This section describes a search among 12 zinc-doped crystals for a change in volume per atom of 1.3 %, with a tolerance of 0.1 %. Calculations are performed with SevenNet-0+D3(BJ) in SevenNet, one candidate at a time. The distance to the site's neighbours of each candidate, known from earlier calculations, is listed below.

| candidate | crystal structure | defect | mean distance to neighbours (Å) |
|---|---|---|---|
| Ga2InP3 | P3m1 | Zn-doped, cell of 24 atoms | 2.3727 |
| Al3Ga2InN6 | P3m1 | Zn-doped, cell of 36 atoms | 2.0639 |
| Ga5InP6 | Pmm2 | Zn-doped, cell of 24 atoms | 2.3603 |
| Al3GaO6 | R3 | Zn-doped, cell of 40 atoms | 2.0927 |
| Cs3P2Cl9 | P-3m1 | Zn-doped, cell of 28 atoms | 2.1917 |
| CdCl2 | R-3m | Zn-doped, cell of 36 atoms | 2.4949 |
| GaInS2 | R3m | Zn-doped, cell of 28 atoms | 2.3668 |
| Ga3InSe4 | P3m1 | Zn-doped, cell of 32 atoms | 2.4682 |
| AlGaIn2O6 | P-6m2 | Zn-doped, cell of 40 atoms | 2.0491 |
| AlGaIn2P4 | P3m1 | Zn-doped, cell of 32 atoms | 2.4002 |
| GaAl3As4 | P-4m2 | Zn-doped, cell of 32 atoms | 2.4584 |
| AlGaSeS | P3m1 | Zn-doped, cell of 32 atoms | 2.3573 |

Among zinc-doped crystals, earlier results show that the change in volume per atom is mostly smaller where the distance to the site's neighbours is larger. The candidates are chosen with this in mind.

For Zn-doped AlGaIn2P4, the first candidate, the calculated change in volume per atom is 0.0 %.

This result is below the target, so a crystal with a smaller distance to the site's neighbours is taken next: Zn-doped Cs3P2Cl9, whose distance to the site's neighbours is 2.1917 Å. It gives -0.1 %.

Contrary to expectation, Zn-doped Cs3P2Cl9 gives a value further from the target. This indicates that the distance to the site's neighbours is not all that counts, and further candidates are considered. A smaller distance to the site's neighbours is sought in the next candidate because the last result lies below the target. This leads to Zn-doped AlGaIn2O6, with 2.0491 Å, which gives 1.3 %.

The search ends here, since this crystal reaches the target of 1.3 % within the tolerance after three runs.